Ionisation energy of MgSe (zinc blende) versus thickness of a film with (110) faces: search for a target value

The ionisation energy of MgSe (zinc blende) should reach 6.856 eV, within 0.002 eV. The thickness of a film with (110) faces needed for this is found by HSE06@PBE calculations in GPAW. The calculations use structures relaxed with r2SCAN. Calculations are available only at 4.2, 8.4, 12.6 and 16.8 Å.

Starting at 16.8 Å, the result is 6.849 eV. With the value of the first run too low at the extreme setting, the search can proceed in one direction only. It continues with 12.6 Å, giving 6.855 eV. The result is within tolerance, which ends the search after two runs.